Looking through copper-doped crystals that contain selenium for the right substitution energy

Which of these 11 copper-doped crystals that contain selenium has a substitution energy of 1.286 eV, within 0.080 eV? We calculate the substitution energy one candidate at a time with PET-OMat-S in UPET. We already have the distance to the site's neighbours for all candidates from earlier work, as follows.

| candidate | crystal structure | defect | mean distance to neighbours (Å) |
|---|---|---|---|
| KPt2Se3 | R-3m | Cu-doped, cell of 24 atoms | 2.5376 |
| CdSe | zinc blende | Cu-doped, cell of 32 atoms | 2.4578 |
| Ge3SnTe3Se | Pm | Cu-doped, cell of 32 atoms | 2.9969 |
| Zn2CdSe3 | P3m1 | Cu-doped, cell of 24 atoms | 2.4582 |
| ZnCd2HgSe4 | Cm | Cu-doped, cell of 32 atoms | 2.4672 |
| Mg3Se2S | Imm2 | Cu-doped, cell of 30 atoms | 2.4339 |
| Mg2Zn4Se3S3 | P3m1 | Cu-doped, cell of 36 atoms | 2.3960 |
| MgZnSe2 | P6_3mc | Cu-doped, +1.2% biaxial strain in the (0001) plane, cell of 32 atoms | 2.4558 |
| MgMnTeSe | Cm | Cu-doped, cell of 32 atoms | 2.6360 |
| ZnCd3Te3Se | R3m | Cu-doped, cell of 32 atoms | 2.6056 |
| Sn3PbSe4 | Pm-3m | Cu-doped, cell of 32 atoms | 2.8732 |

Earlier results for copper-doped crystals that contain selenium show that those with a larger distance to the site's neighbours mostly have a lower substitution energy. We use this to guide the choice.

1. The search opens with Cu-doped ZnCd2HgSe4. Its substitution energy is 0.397 eV.
2. The result is below the target, so the next pick has a smaller distance to the site's neighbours. That is Cu-doped Mg2Zn4Se3S3, with 2.3960 Å, and it gives 1.577 eV.
3. A straight line through the last two results puts the target at a distance to the site's neighbours of about 2.4136 Å. Of the candidates left, Cu-doped Mg3Se2S comes closest, with 2.4339 Å, and it gives 2.748 eV.
4. With Cu-doped Mg3Se2S, the value went the wrong way. So the distance to the site's neighbours is only part of the picture, and we continue. To bring the value down to the target, we chose a crystal with a larger distance to the site's neighbours, namely Cu-doped Zn2CdSe3 at 2.4582 Å. The result is 1.354 eV.

So this is the crystal we were looking for, and the search ends after four runs.